Among 13 films that contain tin, a crystal with a surface energy of 0.624 J/m² (tolerance 0.040 J/m²) is sought. Candidates are calculated one after the other with PET-OMat-S using UPET. Earlier calculations have given the mean nearest-neighbour distance for every candidate. These values are collected below.

```
candidate          crystal structure    film  mean nearest-neighbour distance (Å)
SnS(110)                        Pnma   5.7 Å                                 2.51
SnPb2Te2Se(10-10)              P-3m1  11.8 Å                                 3.02
Mg2AgSn2(001)               I4_1/amd   5.2 Å                                 2.85
Cs2SnI6(111)                   Fm-3m  13.9 Å                                 3.18
Si2Ge2SnC(100)                  Imm2   5.4 Å                                 2.18
CoSn2(101)                    I4/mcm   8.2 Å                                 2.63
Ni3Ag2Sn2(001)                  C2/m  15.2 Å                                 2.55
LiPd2Sn(110)                 Heusler   6.6 Å                                 2.66
AuSn2Sb2(100)                   Aea2   6.6 Å                                 2.74
Na2CdSnSe4(010)                 C2/m   4.0 Å                                 2.67
CdRh2Sn(110)                 Heusler   6.8 Å                                 2.74
SnS2(110)                      I-42d   8.1 Å                                 2.36
Si3GeSn2C4(11-20)               P3m1   6.9 Å                                 1.98
```

Among films that contain tin, those with a larger mean nearest-neighbour distance have mostly been found to have a lower surface energy. The choice is guided accordingly.

1. Starting with SnS2(110), the result is 0.490 J/m².
2. Too low a value calls for a smaller mean nearest-neighbour distance, and Si2Ge2SnC(100), with 2.18 Å, is calculated next, yielding 0.637 J/m².

This crystal is accordingly taken as the one that was looked for, and no further crystals are examined.